## Finding the strain along [0001] under uniaxial stress that gives SiC (R3m) a chosen band gap

At which strain along [0001] under uniaxial stress does the band gap of SiC (R3m) reach 2.24 eV, within 0.01 eV? Calculations with GFN1-xTB in tblite answer the question. Before these calculations, the structures were relaxed with a different method, r2SCAN. Calculations are available only at 0, +1.2, +2.4 and +3.6 %.

A first run at 0 % yields 2.27 eV. At the first setting, which lies at the edge of the range, the value was too high. The search continues on the only side left, with +2.4 %, and the result is 2.21 eV. A straight line through the last two runs reaches the target at about +1.2 %. The nearest available setting is +1.2 %, which gives 2.24 eV. The result is within the tolerance, and with that the search is complete after three runs.